# Search over pressure for a target change in volume per atom in CuBiH4 (Cmmm)

This section follows a search for the pressure that brings the change in volume per atom of CuBiH4 (Cmmm) to −5.4 %, with a tolerance of 0.2 %, based on LDA runs in SIESTA. Runs are available at 1, 2, 3 and 4 GPa and at no other settings, which means the setting in question can only be one of these.

A first calculation at 2 GPa yields −4.1 %. This is too high, and since one run alone does not show which way to go, a second run is made at 3 GPa, giving −5.5 %. That is close enough to −5.4 % to fall within the tolerance, and no further runs were needed.